The question is which strain along [0001] under uniaxial stress brings the density of CrW3MoN5 (P3m1) to 12.677 g/cm³, within 0.006 g/cm³. It is answered by SevenNet-l3i5 calculations carried out with SevenNet 0.13.0. Runs are available at -1, -0.5, 0, +0.5 and +1 % and at no intermediate or further settings.

At 0 %, the first calculation gives 12.651 g/cm³.

The result so far is too low. Since stretching a crystal usually lowers its density, the next run used -1 %, which gave 12.707 g/cm³.

The straight line through the two most recent results crosses the target at about -0.46 %. At -0.5 %, the nearest setting available, the result is 12.678 g/cm³.

This is sufficiently close to the target of 12.677 g/cm³, so the search ends after three runs.